## Protocol: selecting one of the crystals of space group Pm-3m that contain nitrogen by its elastic constant C12

Aim: a crystal among 12 crystals of space group Pm-3m that contain nitrogen with an elastic constant C12 of 135.5 GPa, within 4.0 GPa. Method: r2SCAN in VASP, one candidate at a time. Earlier calculations give the following mean nearest-neighbour distance for the candidates.

```
candidate  mean nearest-neighbour distance (Å)
Co4N                                      2.01
HfCr3N4                                   2.15
TiCr3N4                                   2.10
TlMo3N                                    2.26
Sc3AlN                                    2.39
Ta4C3N                                    2.23
Sc3InN                                    2.42
Sr3SbN                                    2.81
Zr3TiN4                                   2.26
Ca3SiN                                    2.60
HfTi3N4                                   2.16
Sc3InN4                                   2.28
```

Guide for the search: among crystals of space group Pm-3m that contain nitrogen, earlier results show that a larger mean nearest-neighbour distance mostly comes with a lower elastic constant C12. I start with HfTi3N4. Its elastic constant C12 comes out as 121.6 GPa. The last value is too low. I continue with TiCr3N4, whose mean nearest-neighbour distance of 2.10 Å is smaller, and get 119.2 GPa. For TiCr3N4, the value went the wrong way, contrary to the rule of thumb, so the mean nearest-neighbour distance does not decide everything. I go on. Since the result falls short of the target, I choose Co4N, with a smaller mean nearest-neighbour distance of 2.01 Å. It yields 132.1 GPa. This is the crystal sought. The search is complete.